The search covers 11 crystals that contain aluminium, with the goal of an estimated Vickers hardness of 5.62 GPa to within 0.30 GPa. Candidates are calculated one by one with PET-OMAD-S as implemented in UPET. Values of the volume per atom for the candidates are known from earlier calculations and are collected below.

| candidate | structure | volume per atom (Å³) |
|---|---|---|
| Al4SbAs3 | P3m1 | 24.349 |
| Al2B6AsP7 | P3m1 | 13.543 |
| AlBP2 | R3m | 15.778 |
| GaAl3As4 | P-4m2 | 22.866 |
| AlIn5AsP5 | P1 | 24.917 |
| Al2GaSb2P | Cm | 25.647 |
| Al2AsN | P-4m2 | 15.688 |
| AlIn4As3P2 | Cm | 25.901 |
| AlN | zinc blende | 10.496 |
| InAlSb2 | R3m | 31.750 |
| Al6SbAsP4 | C222 | 22.118 |

Among crystals that contain aluminium, a larger volume per atom has mostly gone with a lower estimated Vickers hardness in earlier results, and the search makes use of this.

1. The first candidate is AlIn4As3P2, whose estimated Vickers hardness comes out as 4.29 GPa.
2. This is too low, so the next candidate should have a smaller volume per atom: Al4SbAs3, with 24.349 Å³. It gives 4.73 GPa.
3. The last two results, joined by a straight line, indicate a volume per atom of about 21.210 Å³. The next candidate is therefore Al6SbAsP4, whose volume per atom of 22.118 Å³ is closest, and the calculation gives 5.62 GPa.

This is close enough to the target of 5.62 GPa, and the search among the crystals ends here.